### Dependence of the mean nearest-neighbour distance of PdSe2 (Pa-3) on share of Se replaced by S

We determine the share of Se replaced by S at which the mean nearest-neighbour distance of PdSe2 (Pa-3) reaches 2.180 Å, within 0.009 Å, using PBEsol calculations in VASP. Calculations are available only at 0, 37.5, 50, 87.5 and 100 %.

Starting at 37.5 %, we obtain 2.363 Å.
Since the result exceeds the target and the direction of change is not yet known, a second run follows at 0 %, yielding 2.495 Å.
The linear estimate from the last two runs places the target near 89 %. We run at 87.5 %, the closest available setting, and obtain 2.209 Å.
Drawing a straight line through the last two results gives about 96 % for the target. At 100 %, the nearest setting available, the result is 2.186 Å.
The result meets the target of 2.180 Å within the tolerance, ending the search after four runs.